## Selection of a crystal with a target formation energy from crystals that contain boron

The target is a formation energy of -0.76 eV/atom, within 0.07 eV/atom, among 11 crystals that contain boron. The formation energy is obtained for one candidate at a time from rev-vdW-DF2 calculations in CP2K.

Values of the volume per atom, known from earlier calculations, are tabulated below for all candidates.

```
candidate   structure  volume per atom (Å³)
GaB3Sb4          Amm2                 21.36
AlBSeC           P3m1                 12.57
Al3Ga2B3N8         Pm                  9.02
AlB3N4          P-43m                  7.06
ScB2           P6/mmm                  9.94
Al2B2SbN3       P-6m2                 14.32
BAs          P6_3/mmc                 18.48
BN              P-6m2                  8.90
MgB2           P6/mmm                  9.70
B2AsN           P-6m2                 13.39
LuB2           P6/mmm                 11.00
```

Within crystals that contain boron, earlier results show a higher formation energy mostly accompanying a larger volume per atom, which guides the selection.

Starting with GaB3Sb4, the calculation gives a formation energy of 0.43 eV/atom. As the value exceeds the target, the next candidate is chosen with a smaller volume per atom. This is Al2B2SbN3 (14.32 Å³), which yields 1.92 eV/atom. Contrary to expectation from the rule of thumb, the result for Al2B2SbN3 moved away from the target. The volume per atom is thus only a partial guide, and the search goes on. With the value too high, AlB3N4 is chosen next for its smaller volume per atom of 7.06 Å³. Its result is -1.15 eV/atom. A straight line through the last two results puts the target at a volume per atom of about 7.98 Å³. Of the remaining candidates, BN comes nearest (8.90 Å³), and it gives -1.38 eV/atom. The result for BN moved away from the target, contrary to the rule of thumb, so the volume per atom is evidently not the only factor. The search continues. As the value falls short of the target, the next candidate is chosen with a larger volume per atom. This is LuB2 (11.00 Å³), which yields -0.76 eV/atom. This identifies the crystal sought, after five runs.